Screening crystals that contain phosphorus for a target minimum direct gap

Among 9 crystals that contain phosphorus, we seek one with a minimum direct gap of 2.281 eV (within 0.060 eV). Candidates are calculated singly, with r2SCAN+D3(BJ) in GPAW, until one meets this. The geometries were not relaxed with the method used here but beforehand with r2SCAN. The candidates, with their known mean atomic mass, are listed in the following table.

| candidate | mean atomic mass (u) |
|---|---|
| In3AsP2 (Cm) | 80.22 |
| Sn2AsP (R3m) | 85.83 |
| In5As2P3 (C2) | 81.69 |
| Ga5As2P3 (C2) | 59.14 |
| B5As2P3 (C2) | 29.68 |
| Al5As3P2 (Imm2) | 42.16 |
| Al2Ga4As3P3 (P3m1) | 54.21 |
| In2AsP (R3m) | 83.88 |
| Al5As2P3 (C2) | 37.77 |

Since earlier results for crystals that contain phosphorus show the minimum direct gap mostly to be smaller when the mean atomic mass is higher, the candidates are chosen with this in mind. Starting with In3AsP2, we obtain a minimum direct gap of 0.731 eV. The result is below the target. We therefore move to a lower mean atomic mass and take B5As2P3 (29.68 u), which gives 2.377 eV. The last two results, taken on a straight line, point to a mean atomic mass of about 32.63 u. We therefore take Al5As2P3, whose mean atomic mass of 37.77 u is nearest, and obtain 2.242 eV. This is the crystal that was sought, so the search stops after three runs.